## Biaxial strain in the (100) plane required for a target volume per atom in Bi (Cmce)

This entry documents a search for the biaxial strain in the (100) plane at which Bi (Cmce) attains a volume per atom of 30.74 Å³ (tolerance 0.01 Å³), using PET-OMAD-S in UPET. Calculations are available only at the following settings: -0.5, 0, +0.5 and +1 %.

A first calculation at 0 % gives 30.84 Å³.

As stretching a crystal usually gives it more volume, and the value obtained so far was too high, the search continued with -0.5 %. The result was 30.74 Å³. As the result falls within the tolerance, the search is complete.